Search for the thickness of a film with (001) faces that yields a specified work function in FeCo (Imma)

For FeCo (Imma), the thickness of a film with (001) faces is sought at which a work function of 4.999 eV is obtained, with a tolerance of 0.005 eV. All runs were carried out with PBEsol in the unnamed code. The set of settings for which runs are possible is limited to 4, 7.9, 11.9 and 15.9 Å.

The initial run is performed at 4 Å and gives 4.909 eV.

With the first run placed at the extreme setting and its value too low, all remaining candidates lay on one side. Of these, 7.9 Å was calculated next and yielded 4.998 eV.

The target value, 4.999 eV, is thus reached within the tolerance, and the search was stopped.